Among 11 crystals of space group P2_13, one was sought whose density came to 11.23 g/cm³, to within 0.20 g/cm³. The candidates were calculated one by one with r2SCAN, using GPAW. Before the search, the mean atomic mass of every candidate was available. These values are listed in the table that follows.

```
candidate  mean atomic mass (u)
GaPt                      132.4
CaPt                      117.6
MgPt                      109.7
RuSi                       64.6
CoSi                       43.5
MoSi                       62.0
PdBiSe                    131.5
FeSi                       42.0
RuGe                       86.8
NaBrO3                     30.2
AlCo                       43.0
```

In choosing among the candidates, use was made of earlier results for crystals of space group P2_13: those with a higher mean atomic mass had mostly shown a higher density.

1. The first crystal calculated was CoSi. Its density came out at 6.80 g/cm³.
2. The result fell short of the target, and a candidate with a higher mean atomic mass was chosen, MgPt at 109.7 u. This gave 11.30 g/cm³.

It was thus the crystal that had been looked for, with a result matching the target of 11.23 g/cm³.